Search over strain along [1-100] under uniaxial stress for a wanted uniaxial stress of MgSiO3 (R32)

For MgSiO3 (R32), the strain along [1-100] under uniaxial stress was sought at which the uniaxial stress equals 6.724 GPa, within 0.700 GPa. The answer was obtained from PBE calculations in VASP. The settings at which runs are possible are limited to -2.4, -1.2, +1.2 and +2.4 %.

The search was started at −1.2 %, where −3.635 GPa was obtained.
It is known that more stretching needs more tensile stress. With the current value too low, the search was therefore moved to +1.2 %, where 3.296 GPa was found.
A straight line through the last two runs reaches the target at about +2.4 %. The nearest available setting, +2.4 %, was run next and gave 6.300 GPa.
With this result the target of 6.724 GPa is reached within the tolerance, and the search was ended after three runs.